## Minimum direct gap of GaCuSeS (Cc) as a function of biaxial strain in the (100) plane

A series of PBE calculations with VASP was used to identify the biaxial strain in the (100) plane at which the minimum direct gap of GaCuSeS (Cc) comes to 0.287 eV, within 0.009 eV. Calculations are available only at the following settings: -2.4, -1.2, 0, +1.2 and +2.4 %.

An initial calculation at 0 % yields 0.353 eV. This lies above the target. A second run at +1.2 %, needed to determine the direction of change, yields 0.286 eV. The result is within the tolerance, so no further runs were required. Interpolation between the calculated points places the exact value of 0.287 eV near +1.18 %.